**The mean nearest-neighbour distance of PbSe (single layer) as a function of share of Se replaced by S, with a search for a target value**

I look for the share of Se replaced by S at which the mean nearest-neighbour distance of PbSe (single layer) comes to 2.7288 Å, within 0.0070 Å, using PBEsol in VASP. I can give results for 0, 25, 50, 75 and 100 % only, since these are the settings at which runs are possible.

The run at 100 % comes first and gives 2.6646 Å. The first run uses the setting at one end of the range and gives a value that is too low. Only settings on one side remain, so 75 % comes next. It gives 2.6983 Å.

A linear estimate from the last two runs puts the target near 52 %, so I run at 50 %, the closest available setting. It gives 2.7322 Å. It meets the target of 2.7288 Å within the tolerance, so I made no further runs.